## Which of the crystals of three elements has the wanted longitudinal speed of sound

Aim: among 12 crystals of three elements, find one with a longitudinal speed of sound of 7.3 km/s, within 0.1 km/s. Candidates are calculated one by one with PET-OMat-S in UPET. Each candidate has a known volume per atom from earlier calculations. They are as follows.

```
candidate,structure,volume per atom (Å³)
Mn6FeCu,Pm-3,11.2
Al2CuRu,Cmme,13.5
MoSiGe,P4/nmm,14.5
TiTa5C6,P-3m1,11.1
AlIrMo2,P4/mmm,15.1
Nb4FeS8,F-43m,19.6
In4NiCu,P4/mmm,20.8
VWB2,Amm2,9.8
CoPdRu2,P4/mmm,13.4
PdPtGe,I-4m2,17.0
NiCuRu2,R-3m,12.8
ZnCdTe2,R3m,32.9
```

Earlier results for crystals of three elements show that those with a larger volume per atom mostly have a lower longitudinal speed of sound. This guides the choice here, though the rule is drawn from crystals of three elements only.

1. The first candidate is ZnCdTe2, with a longitudinal speed of sound of 3.3 km/s.
2. The result falls short. Choosing a smaller volume per atom leads to NiCuRu2 (12.8 Å³), which gives 5.8 km/s.
3. Too low. The next candidate should have a smaller volume per atom, so TiTa5C6 (11.1 Å³) is tried. It gives 6.5 km/s.
4. Below the target, so the search moves to a smaller volume per atom. VWB2, with 9.8 Å³, gives 7.3 km/s.

This is the crystal in question, and the search ends.